### Selecting from crystals of space group P-6m2 by formation energy

Using r2SCAN in VASP, candidates from 13 crystals of space group P-6m2 are calculated one after another to find a formation energy of -0.4295 eV/atom, within 0.1000 eV/atom.

The table below lists the mean atomic mass, already known, for each candidate.

```
candidate	mean atomic mass (u)
KMnCO3F	25
Fe4AsC2Cl	45
W2Mo5N7	68
Ca2SeS	48
CuAgBi2O4	82
TaVPC	69
Sc2GaP3	42
HfRuWC	119
Y4As2O3	61
In2CdGeO6	51
Cd2AsI	107
RbHgCO3F	52
LuSc2AlO6	39
```

For crystals of space group P-6m2, earlier results point to a link: a higher mean atomic mass usually comes with a higher formation energy. The search uses this as a guide.

A first calculation, for LuSc2AlO6, yields a formation energy of -3.5729 eV/atom. The value lies below the target, so the search turns to a higher mean atomic mass and takes HfRuWC, at 119 u. This gives -0.3280 eV/atom. From a linear estimate through the last two results, the target lies near a mean atomic mass of 116 u. The closest remaining candidate is Cd2AsI, at 107 u, which gives -0.2683 eV/atom. Moving away from the target, the result for Cd2AsI goes against the rule of thumb, and the mean atomic mass is evidently not all that counts. The search goes on. Since the result is above the target, the next candidate has a lower mean atomic mass. The choice is TaVPC (69 u), which gives -0.0827 eV/atom. With TaVPC, the result moves away from the target, so the mean atomic mass cannot be all that matters. The search proceeds. Since the result is above the target, the next candidate has a lower mean atomic mass. The choice is Y4As2O3 (61 u), which gives -2.6351 eV/atom. The last two results, joined by a straight line, point to a mean atomic mass near 68 u. Next is W2Mo5N7, whose mean atomic mass of 68 u is closest, and it gives -0.3749 eV/atom. Its value matches the target of -0.4295 eV/atom within the tolerance, so the search ends here.